We look for a crystal with a maximum zone-centre phonon frequency without LO shift of 357 cm⁻¹, within 10 cm⁻¹, among 8 crystals that contain fluorine, calculating one candidate after another with PBE+D3(BJ) in GPAW 26.7.0.

Earlier calculations already give the volume per atom of each candidate, as the table below shows.

```json
[
  {"candidate": "BeF2", "structure": "Ibam", "volume per atom (Å³)": 11.494},
  {"candidate": "CaF2", "structure": "fluorite", "volume per atom (Å³)": 13.649},
  {"candidate": "HfF4", "structure": "P2/c", "volume per atom (Å³)": 12.459},
  {"candidate": "Na4SrTe2F2", "structure": "P4/mmm", "volume per atom (Å³)": 29.473},
  {"candidate": "Na4SrSe2F2", "structure": "P4/mmm", "volume per atom (Å³)": 26.742},
  {"candidate": "CrF2", "structure": "P2_1/c", "volume per atom (Å³)": 13.220},
  {"candidate": "BaBiS2F", "structure": "P4/nmm", "volume per atom (Å³)": 24.529},
  {"candidate": "Na4SrS2F2", "structure": "P4/mmm", "volume per atom (Å³)": 25.217}
]
```

The choice is guided by what earlier results show for crystals that contain fluorine: those with a larger volume per atom mostly have a lower maximum zone-centre phonon frequency without LO shift.

First up is Na4SrS2F2: its maximum zone-centre phonon frequency without LO shift comes out at 318 cm⁻¹.

Since the value is below the target, a crystal with a smaller volume per atom comes next. BaBiS2F, whose volume per atom is 24.529 Å³, yields 363 cm⁻¹.

This is the crystal being sought, so the search ends here.